### An effective electron mass target and a screen of crystals that contain silicon

Which of these 10 crystals that contain silicon has an effective electron mass of 0.724 mₑ, give or take 0.020 mₑ? One candidate at a time, PBE+D3(BJ) calculations in CP2K answer that. Before these runs, all structures were relaxed with PBE.

Here is the minimum direct gap for each candidate, taken from earlier calculations:

| candidate | structure | minimum direct gap (eV) |
|---|---|---|
| Sr3SiSe | P3m1 | 0.630 |
| SiGe2SnO8 | Pmmm | 1.327 |
| SnSiO4 | P2_1 | 3.121 |
| Si5PbN8 | I-4 | 2.385 |
| Si3N4 | P6_3/m | 4.406 |
| SiC | P3m1 | 3.046 |
| Mg4SiSnO8 | F-43m | 3.169 |
| Si3Ge3N8 | Imm2 | 2.053 |
| Si2SnCO8 | C2 | 2.902 |
| Si3N4 | P31c | 4.776 |

For crystals that contain silicon, earlier results suggest that a larger minimum direct gap usually comes with a larger effective electron mass, so the choice follows that trend. First up is Mg4SiSnO8, which gives 0.321 mₑ. That is too low, so a crystal with a larger minimum direct gap comes next: Si3N4 (P31c), whose minimum direct gap is 4.776 eV. It gives 0.710 mₑ. It falls within the tolerance, so the crystal has been found.